### Screening crystals that contain silicon for a crystal with a given minimum direct gap

Target: a minimum direct gap of 5.11 eV, with a tolerance of 0.02 eV. Candidates: 11 crystals that contain silicon. Each is calculated in turn with r2SCAN+SOC in VASP 6.6.1. These calculations start from structures that had already been relaxed with r2SCAN.

The table below gives the known mean atomic mass of every candidate.

| candidate | structure | mean atomic mass (u) |
|---|---|---|
| SiGe | Pmma | 50 |
| Sr2SiO4 | I4/mmm | 38 |
| TiFe2Si | Heusler | 47 |
| SiGe2Sn | P-4m2 | 73 |
| Si3Ge | P-4m2 | 39 |
| Si2Ge3Sn | Imm2 | 65 |
| SiGe3 | P-4m2 | 61 |
| SiSn | C2/m | 73 |
| Si3Sn | P-4m2 | 51 |
| SiGe | P-6m2 | 50 |
| SiGe | C2/m | 50 |

The choice is guided by earlier results for crystals that contain silicon, where a higher mean atomic mass mostly went along with a smaller minimum direct gap.

1. We start with Si2Ge3Sn. Its minimum direct gap comes out as 0.81 eV.
2. Because the result is too low, Sr2SiO4 is calculated next. Its mean atomic mass of 38 u is lower, and it yields 5.11 eV.

This is the crystal we were looking for, so the search ends here.